The task was to find, among 9 crystals that contain selenium, one whose shear modulus was 77.7 GPa within 1.0 GPa. Candidates were calculated one at a time with PBEsol+D3 in GPAW. Values of volume per atom for all candidates were already available from earlier calculations:

```
candidate    structure  volume per atom (Å³)
Mg3ZnSe4         P-43m                 24.46
BeSe         NiAs type                 14.22
Cd3Te2Se         I-4m2                 30.82
Ba4SeS3          Pm-3m                 32.27
GeSeS             P3m1                 20.10
BeSe          wurtzite                 16.67
Zn3Te2Se         I-4m2                 25.20
BeSe       zinc blende                 16.65
BeSe         rock salt                 14.21
```

The choice was guided by earlier results for crystals that contain selenium: a larger volume per atom mostly went with a lower shear modulus.

1. First, BeSe (zinc blende) was calculated and gave 53.4 GPa.
2. This was too low, so the next candidate had a smaller volume per atom: BeSe (rock salt), at 14.21 Å³. It gave 77.8 GPa.

That matched the target of 77.7 GPa, so the search stopped after two runs.